Calculations with PBE in VASP 6.6.1 serve to find the strain along [1-100] under uniaxial stress that brings the density of WN2 (P-6m2) to 12.210 g/cm³, to within 0.010 g/cm³. Calculations are available only at -1, 0, +1 and +2 %, so the answer must be chosen from these settings.

A first calculation at 0 % yields 12.141 g/cm³.

Because stretching a crystal usually lowers its density, a value that is too low calls for a move to -1 %. That setting gives 12.211 g/cm³. This agrees with the target of 12.210 g/cm³ within the tolerance, so the search ends after two runs.